# Reaching a set volume per atom in MgZn2In2O6 (R3m) by changing the biaxial strain in the (0001) plane

Target: a volume per atom of 13.51 Å³ for MgZn2In2O6 (R3m), with a tolerance of 0.02 Å³. We vary the biaxial strain in the (0001) plane and calculate each case with PBE in SIESTA. The available runs are at 0, +0.8, +1.6 and +2.4 % only.

The first run, at 0 %, gives 13.40 Å³. So far the result is too low. The physics helps here: stretching a crystal usually gives it more volume. Following that, we run +1.6 % and obtain 13.63 Å³.

The linear estimate from the last two runs is about +0.77 %. The nearest setting we can use is +0.8 %: 13.52 Å³. The result matches 13.51 Å³ within the tolerance, which ends the search after three runs.